The aim is to find, among 8 crystals that contain chromium, one with a longitudinal speed of sound of 9.35 km/s (tolerance 0.20 km/s). Candidates are calculated one by one using r2SCAN in VASP 6.6.1. The mean atomic mass of each candidate is already known and is listed below.

```
candidate  structure  mean atomic mass (u)
V2CrFe       Heusler                 52.43
CrIr          P4/mmm                122.11
CrSi2         P6_222                 36.06
Cr2CdSe4      spinel                 76.04
CrB3            R-3m                 21.11
HfCr3N4        Pm-3m                 48.81
CrTe       rock salt                 89.80
CrSi2         P6_422                 36.06
```

The choice was guided by earlier results for crystals that contain chromium: where the mean atomic mass is higher, the longitudinal speed of sound is mostly lower. The search begins with CrB3, whose longitudinal speed of sound comes out at 11.01 km/s. Too high. Moving to a higher mean atomic mass, the search takes CrSi2 (P6_222), at 36.06 u, which returns 9.39 km/s. That matches 9.35 km/s closely enough, so the search stops after two runs.